To find the biaxial strain in the (111) plane at which ZnO (zinc blende) attains a mean nearest-neighbour distance of 1.9625 Å, within 0.0010 Å, we performed a series of LDA calculations with CP2K. Since runs are possible only at 0, +1, +2 and +3 %, the answer is restricted to these values.

We began at 0 %, where the calculation yields 1.9548 Å.

It is known that stretching a crystal usually moves its atoms apart. As the current result was too low, this pointed to +2 % as the next setting, and the run there gave 1.9653 Å.

Drawing a straight line through the last two points suggests that the target is reached at roughly +1.5 %. At the nearest available setting, +1 %, the calculation yields 1.9605 Å.

Between the neighbouring settings +1 % and +2 % the result passes the target of 1.9625 Å, yet neither setting gives a value within the tolerance, so the search concluded without a match. The nearer result belongs to +1 % (1.9605 Å), and interpolating linearly suggests the target would be met at about +1.4 %.